Which of 8 crystals of space group Pnma has a minimum direct gap of 5.01 eV, within 0.08 eV? To find out, I calculated the minimum direct gap of the candidates one at a time with TASK in GPAW 26.7.0. The structures were not relaxed in these calculations but had been relaxed with r2SCAN before. The table below lists the mean atomic mass of each candidate, which was known beforehand:

| candidate | mean atomic mass (u) |
|---|---|
| ZnGeO3 | 37.20 |
| TlPbBr3 | 130.26 |
| CsPbI3 | 144.16 |
| MgH2 | 8.77 |
| BaH2 | 46.45 |
| SrH2 | 29.88 |
| CuSbS2 | 62.36 |
| CaH2 | 14.03 |

In earlier results for crystals of space group Pnma, the mean atomic masses and minimum direct gaps mostly move in opposite directions, a higher mean atomic mass going with a smaller minimum direct gap. I used this when choosing among the candidates.

1. I began with SrH2, whose minimum direct gap came out as 5.60 eV.
2. The result being too high, the next candidate was BaH2, which has a higher mean atomic mass (46.45 u). It gave 5.05 eV.

That result identifies the crystal I was looking for, and no further candidates were examined.